Finding the right biaxial strain in the (100) plane for the volume per atom of Hf2SiSnO8 (I-4m2)

You wanted to know what biaxial strain in the (100) plane brings the volume per atom of Hf2SiSnO8 (I-4m2) to 12.3 Å³, give or take 0.1 Å³. I ran r2SCAN+D3(BJ)-ATM calculations in the unnamed plane-wave code to find out. The calculations can only be run at 0, +1.5, +3 and +4.5 %.

I started at +4.5 %, which gave 12.6 Å³. Because stretching a crystal usually gives it more volume, a value that is too high tells you which side of the range to search. I therefore went to +3 % and got 12.3 Å³. That falls within the tolerance, so no further runs were needed.